The question is at which thickness of a film with (110) faces the band gap of SrCl2 (fluorite) reaches 5.363 eV, within 0.008 eV. Calculations with r2SCAN in the unnamed code answer it. Runs are available only at the following settings: 7.3, 12.2, 17.1 and 22 Å.

A first calculation at 7.3 Å yields 5.102 eV. The first setting tried was the outermost one available. The value it produced was too low. Only one direction is left open. The next run uses 17.1 Å and returns 5.341 eV. The trend is right but incomplete. The run at 22 Å, further along, gives 5.360 eV. This is close enough to the target. No further runs are needed.